Which of 11 crystals of four elements has a maximum zone-centre phonon frequency without LO shift of 165.48 cm⁻¹, within 20.00 cm⁻¹? We calculate the maximum zone-centre phonon frequency without LO shift for one candidate at a time, using LDA in CP2K.

The table below lists the volume per atom of each candidate. These values come from earlier calculations.

| candidate | structure | volume per atom (Å³) |
|---|---|---|
| Ga2Cu2Se3S | C2 | 20.242 |
| Bi2Sb4Te3Se6 | C2/m | 27.911 |
| TiCu2HgTe4 | I-42m | 27.669 |
| ScBiTe2S | R3m | 26.962 |
| SiPbAsP | R3m | 26.637 |
| Al4SbAs2P | P3m1 | 23.142 |
| Bi2Sb2Te5S | Cm | 30.891 |
| AlGaB2P4 | P-42m | 15.269 |
| Al2CdSnO6 | P-3m1 | 11.062 |
| CuSbPCl | P3m1 | 20.091 |
| SbAsTeSe2 | R3m | 25.178 |

Among crystals of four elements, a larger volume per atom mostly goes with a lower maximum zone-centre phonon frequency without LO shift. This is known from earlier results. It guided my choice.

First we calculate Ga2Cu2Se3S. It gives 334.44 cm⁻¹.

The result is above the target. The next candidate should have a larger volume per atom. We choose SbAsTeSe2, at 25.178 Å³. It gives 207.84 cm⁻¹.

Fitting a straight line to the last two results, we expect the target at a volume per atom of about 26.830 Å³. The best match left is ScBiTe2S, with 26.962 Å³. This gives 245.92 cm⁻¹.

For ScBiTe2S, the result went the wrong way. The rule of thumb does not hold here. The volume per atom alone does not decide the result. The search goes on. Since the result is too high, we look for a larger volume per atom. TiCu2HgTe4 has 27.669 Å³. Its result is 292.49 cm⁻¹.

The result for TiCu2HgTe4 moved away from the target. This goes against the rule of thumb. So volume per atom is not all that counts. We continue the search. Since the result is too high, we look for a larger volume per atom. Bi2Sb2Te5S has 30.891 Å³. Its result is 169.05 cm⁻¹.

This is within the tolerance of the target. So this is the crystal we were looking for.